Here is how I found the share of Br replaced by I at which MgSnBr6 (single layer) has a band gap of 3.166 eV, to within 0.070 eV. All runs were done with HSE06 in VASP 6.6.1. Before these calculations, the structures were relaxed with PBE. Runs are possible only at 0, 16.7, 66.7, 83.3 and 100 %, so that is the set of settings to choose from.

I started at 100 % and got 1.807 eV.

Since the starting run sat at the extreme end of the range and its result was already too low, the search could only move the other way. I tried 66.7 % next and got 2.092 eV.

The change was in the right direction, only too small, so I moved further to 16.7 %. That gave 2.586 eV.

Since the last step helped but did not go far enough, I pushed on to 0 %, where the result was 3.131 eV.

Since this lies within the tolerance, the search was complete after four runs.